Suppose we need a crystal with a Drude plasma energy of 3.36 eV, within 0.20 eV, from a set of 13 crystals that contain cadmium. Calculations with r2SCAN in the unnamed plane-wave code are done for one candidate after another. Earlier calculations provide the Fermi velocity of each candidate, and we list these values here.

| candidate | structure | mean Fermi velocity (×10⁵ m/s) |
|---|---|---|
| HfCd3 | I4/mmm | 4.865 |
| CdPt | P4/mmm | 10.664 |
| InCd2N | R-3m | 5.368 |
| Ti2Cd | I4/mmm | 3.022 |
| In2Cd | antifluorite | 13.616 |
| La2CdCu | P4/mmm | 3.634 |
| LiCd | Fd-3m | 10.865 |
| CaCd | CsCl type | 7.875 |
| CdSi2 | CdI2 type | 11.652 |
| TiCd | P4/nmm | 3.694 |
| CdPd | WC type | 8.650 |
| SrCdSi | P-6m2 | 4.341 |
| Mg2Cd | antifluorite | 9.811 |

Since earlier results for crystals that contain cadmium show that a higher Fermi velocity mostly goes with a higher Drude plasma energy, this trend serves as a guide in the search. We begin with La2CdCu, which gives 4.05 eV. This is too high, so we turn to a crystal with a lower Fermi velocity: Ti2Cd, with 3.022 ×10⁵ m/s. It gives 3.33 eV. The result agrees with 3.36 eV within the tolerance, so this is the crystal that was sought.